The task was to identify, among 12 crystals that contain zinc, a crystal with a minimum direct gap of 2.4 eV ± 0.1 eV. I calculated candidates one by one using mBJ in VASP 6.6.1. Structural relaxation was done separately, with PBE, before these runs.

I list the candidates with their mean atomic mass, which was available before the search.

| candidate | structure | mean atomic mass (u) |
|---|---|---|
| ZnCdHgSe3 | P3m1 | 103 |
| Na2ZnO2 | P2_1/c | 29 |
| ZnTe | zinc blende | 96 |
| Zn2As2O7 | C2/m | 36 |
| Zn5CdO6 | P3m1 | 45 |
| ZnCd2Te3 | Cm | 112 |
| K2Zn3P2I2 | Ima2 | 66 |
| ZnBeO2 | P3m1 | 27 |
| RbZn2BO3F2 | R32 | 35 |
| Zn5Cd2O7 | R3m | 47 |
| CdZnS2 | P-4m2 | 60 |
| Mg2Zn5SeS6 | R3m | 46 |

Among crystals that contain zinc, earlier results indicate that a higher mean atomic mass usually comes with a smaller minimum direct gap. This tells me which candidate to try. I began with K2Zn3P2I2, whose minimum direct gap I calculated as 3.4 eV. The result is above the target. Next came ZnTe, with a higher mean atomic mass of 96 u, which gave 2.3 eV. This is the crystal the search was meant to find, and no further candidates need checking.